Among 12 crystals that contain tantalum, we look for one with a volume per atom of 15.35 Å³ ± 0.50 Å³. Candidates are calculated one by one with rVV10 in VASP 6.6.1. The following table gives the mean atomic mass, already known, for each candidate.

<table>
<tr><th>candidate</th><th>structure</th><th>mean atomic mass (u)</th></tr>
<tr><td>TaMo</td><td>Cmmm</td><td>138</td></tr>
<tr><td>TaMoTe2S2</td><td>P3m1</td><td>99</td></tr>
<tr><td>TaGeSnC</td><td>R3m</td><td>96</td></tr>
<tr><td>TaW7</td><td>P-4m2</td><td>183</td></tr>
<tr><td>TaNbN2</td><td>Imm2</td><td>75</td></tr>
<tr><td>TaMo2CN2</td><td>P-6m2</td><td>69</td></tr>
<tr><td>TaC</td><td>rock salt</td><td>96</td></tr>
<tr><td>TaMnTe2Se2</td><td>P-6m2</td><td>108</td></tr>
<tr><td>TaW3Se2S6</td><td>P3m1</td><td>90</td></tr>
<tr><td>Ta2NbVN4</td><td>Pmm2</td><td>70</td></tr>
<tr><td>TaNbN</td><td>P3m1</td><td>96</td></tr>
<tr><td>Ti2TaNbN4</td><td>Pmm2</td><td>53</td></tr>
</table>

Earlier calculations on crystals that contain tantalum show mean atomic masses and volumes per atom rising mostly together: a higher mean atomic mass tends to come with a larger volume per atom. The search relies on this.

We begin with Ta2NbVN4. Its volume per atom comes out as 10.70 Å³. To raise the value, the next choice has a higher mean atomic mass: TaMoTe2S2, with 99 u, giving 23.11 Å³. A straight line through the last two results puts the target at a mean atomic mass of about 81 u. Of the remaining candidates, TaNbN2 comes nearest (75 u) and gives 11.24 Å³. A linear estimate from the last two results places the target near a mean atomic mass of 83 u. The closest candidate left is TaW3Se2S6, at 90 u, which yields 19.68 Å³. The search is complete without a hit. Its guiding rule, applied to the results, places the mean atomic mass of the wanted crystal between 75 u and 90 u. All untried candidates fall outside this window. The closest value, 11.24 Å³, was found for TaNbN2.